For ScTaSn2O6 (Fm-3m), the pressure is changed until the minimum direct gap is 1.739 eV, within 0.005 eV. All runs are done with PBEsol in GPAW. Only the values 0, 5, 10 and 20 GPa can be sampled in the calculations.

The first run, at 0 GPa, gives 1.769 eV. Run one used the outermost setting, and the value came out too high. The remaining settings are all on one side. The search moved to 10 GPa. This run gave 1.724 eV. A linear estimate from the last two runs puts the target near 6.7 GPa. The closest setting is 5 GPa. It gives 1.747 eV. No setting meets the target. The settings 5 GPa and 10 GPa are neighbours, and the target of 1.739 eV lies between their results. Neither result is within the tolerance. The closest is 5 GPa, with 1.747 eV. A straight line between the two results reaches the target at about 6.7 GPa.